Calculations with PBEsol+D3(BJ) in Quantum ESPRESSO are run on one candidate at a time to find which of 10 crystals of space group P3m1 has a volume per atom of 16.313 Å³, within 0.400 Å³.

Before any calculation of the target property, the mean atomic mass of every candidate was already available, as listed below.

| candidate | mean atomic mass (u) |
|---|---|
| AlBN2 | 16 |
| Al2InP2N | 41 |
| GaAlP2 | 40 |
| Al2AsP | 40 |
| AlBP2 | 25 |
| AlInP2 | 51 |
| Mg4SiGeO8 | 23 |
| Al2GaP2N | 33 |
| Al2BP2N | 23 |
| Cd4SiGeO8 | 48 |

Since earlier results for crystals of space group P3m1 show that those with a higher mean atomic mass mostly also have a larger volume per atom, the mean atomic mass served as a guide in choosing the next candidate.

Calculating AlBN2 first yields a volume per atom of 8.100 Å³.

The value falls short, so GaAlP2 is calculated next, as its mean atomic mass of 40 u is higher. This gives 19.759 Å³.

Drawing a straight line through the two most recent results places the target near a mean atomic mass of 33 u. The nearest remaining candidate is Al2GaP2N (33 u), which yields 16.451 Å³.

This crystal is the one that was looked for, and the search stopped here.